Searching crystals that contain nickel for a given shear modulus

The aim is to find, among 12 crystals that contain nickel, a crystal whose shear modulus is 44.11 GPa to within 3.00 GPa. Candidates were calculated one after another using MACE-MPA-0 in MACE. Values of the volume per atom from earlier calculations are available for all candidates and are shown in the table.

```
candidate     structure  volume per atom (Å³)
NiIr               Imma                  13.0
ZrNiSi2          P4/mmm                  14.3
Fe3Co4Ni2Si3      P-3m1                  11.2
FeNi2Pd          P4/mmm                  12.5
TiNi2PdGe4           Pm                  15.3
Fe3Ni3Pt2          P4mm                  12.7
CoNi3Rh            Imm2                  11.8
CoNi2Pd            P3m1                  12.2
InNi2Sn         Heusler                  15.8
Ti2NiMo          P4/mmm                  14.8
Ni6PbSb          P4/mmm                  13.3
Fe6CoNi          P4/mmm                  11.8
```

For crystals that contain nickel, earlier results indicate that the shear modulus is mostly lower where the volume per atom is larger. The choice of candidates follows this tendency. Starting with Fe3Co4Ni2Si3, the result is 49.88 GPa. As the result exceeds the target, the search moves to a larger volume per atom. The next candidate, CoNi3Rh (11.8 Å³), yields 102.16 GPa. The result for CoNi3Rh does not follow the expected trend and moves away from the target. The volume per atom is therefore only a partial guide, and further candidates are considered. The next candidate is ZrNiSi2, selected for its larger volume per atom of 14.3 Å³, since the previous value was too high. Its result is 60.02 GPa. Linear estimate from the last two points: target at a volume per atom of about 15.2 Å³. Closest remaining candidate: TiNi2PdGe4, at 15.3 Å³. Result: 32.45 GPa. Linear estimate from the last two results: a volume per atom of about 14.9 Å³. The closest remaining candidate is Ti2NiMo, at 14.8 Å³. It gives 42.63 GPa. The search ends with Ti2NiMo, whose value of 42.63 GPa meets the target. In total, five runs were needed.